We looked for the strain along [010] under uniaxial stress that brings the density of Co3Ni2Si10 (C2/m) to 4.907 g/cm³ (tolerance 0.005 g/cm³), calculating with MACE-MPA-0 in MACE 0.3.16. The settings open to us are limited to -3, -1.5, 0, +1.5 and +3 %.

We started at +3 %, which gives 4.802 g/cm³. So far the result is too low, and stretching a crystal usually lowers its density. That points to +1.5 %, which gives 4.832 g/cm³. Since the last step did not go far enough, we went on to 0 %. It gives 4.859 g/cm³. Linearly, the target should lie near -2.7 %. The closest setting available is -3 %, and it gives 4.904 g/cm³. That is within the tolerance of the target, so the search stops here.